We look for the share of In replaced by Sc at which AlGa4In3As8 (Pm) has a volume per atom of 24.97 Å³. A difference of 0.01 Å³ is allowed. The runs use HSE06 in VASP 6.6.1. The choice is limited to 0, 33.3, 66.7 and 100 %. A run at a setting in between is not possible.

Our first calculation is at 100 %. It yields 25.12 Å³. The first run already sat at an end of the range and came out too high. So the search can only move in one direction. We try 66.7 % next. It gives 25.06 Å³.

The last step went the right way, but not far enough. So we go on to 0 %. It gives 24.94 Å³. The target lies between the results at 0 % and 66.7 %. So we try 33.3 %, which lies between them. It gives 24.97 Å³. That is within the tolerance, so the search stops here.